**Search for the strain along [1-100] under uniaxial stress that yields a specified energy of the first bright exciton in BN (P-6m2)**

The question addressed here is which strain along [1-100] under uniaxial stress yields an energy of the first bright exciton of 5.09 eV for BN (P-6m2), within 0.01 eV. It is answered by HSE06+BSE calculations in VASP 6.6.1. The crystal structures were relaxed beforehand with r2SCAN+rVV10. Runs are possible at 0, +1, +2 and +3 % only, and no other settings were considered.

The first calculation, at 0 %, gives 5.14 eV. Since the value at the extreme setting used first was too high, the search was continued on the only remaining side, with +1 %. A value of 5.09 eV was obtained. The target value, 5.09 eV, is thus reached within the tolerance, and the search was stopped.